To find which of 10 films that contain molybdenum reaches a surface energy of 1.34 J/m² within 0.05 J/m², the candidates are calculated one after another with Quantum ESPRESSO 7.5 at the PBE level. Previous calculations have established the mean nearest-neighbour distance for each candidate, and the table that follows gathers these results.

```
candidate       crystal structure    film  mean nearest-neighbour distance (Å)
HfMoN2(11-20)               P-6m2   7.3 Å                                 2.05
TiMoN2(11-20)               P-6m2   8.6 Å                                 2.08
MoN(11-20)                WC type   5.7 Å                                 2.09
WMo4(100)                    C2/m  12.9 Å                                 2.64
Mo3Si4Ge2(001)               C2/m   6.2 Å                                 2.58
Zr2HfMoC4(010)                 Cm   8.1 Å                                 2.15
TiMoSi2(100)               Pmn2_1   7.9 Å                                 2.45
NbW2Mo(010)                  Imm2   4.5 Å                                 2.64
W2MoN3(10-10)               P-62m   4.3 Å                                 2.10
WMo2(11-20)                 P-3m1  11.2 Å                                 2.68
```

The choice of candidates was guided by earlier results for films that contain molybdenum, in which a larger mean nearest-neighbour distance is mostly accompanied by a higher surface energy.

1. MoN(11-20) is taken as the first candidate and yields 1.84 J/m².
2. As the result exceeds the target, the search turns to a crystal with a smaller mean nearest-neighbour distance, namely HfMoN2(11-20) (2.05 Å), and obtains 1.32 J/m².

The crystal thus satisfies the requirement, and the search concluded after two runs.